This part concerns Al2GaInP4 (P-4m2). Using PBE0@PBE calculations in GPAW 26.7.0, I search for the share of P replaced by Bi at which its maximum gap near the Fermi level is 2.391 eV, give or take 0.050 eV. Before these calculations, the structures had been relaxed with PBE. For this question I am limited to the settings 0, 6.25, 12.5 and 25 %, and I cannot place runs between them.

At 12.5 % I get 2.241 eV. The result lies below the target. To find out which way to go, I added a run at 25 %, with a result of 1.420 eV. The last step went the wrong way. The next run, at 6.25 % on the opposite side, gives 2.365 eV. Since this is within the tolerance, no further runs were needed.